Calculations with PBE in CP2K 2026.2 were run to find the biaxial strain in the (001) plane that brings the volume per atom of CoPt3Ge4 (Pm) to 16.28 Å³, within 0.02 Å³. Runs are restricted to 0, +0.75, +1.5 and +2.25 %, and no intermediate settings can be computed.

At +0.75 %, the first run gives 16.12 Å³. Because stretching a crystal usually gives it more volume, a value that is too low calls for a move toward +2.25 %. The run there gives 16.35 Å³. A straight line through the last two runs reaches the target at about +1.79 %. The nearest available setting is +1.5 %, which gives 16.23 Å³. Although 16.28 Å³ lies between the results for +1.5 % and +2.25 %, two neighbouring settings, neither is within the tolerance, and the search stops without a match. The nearer is +1.5 %, giving 16.23 Å³. Linear interpolation between them reaches the target at about +1.81 %.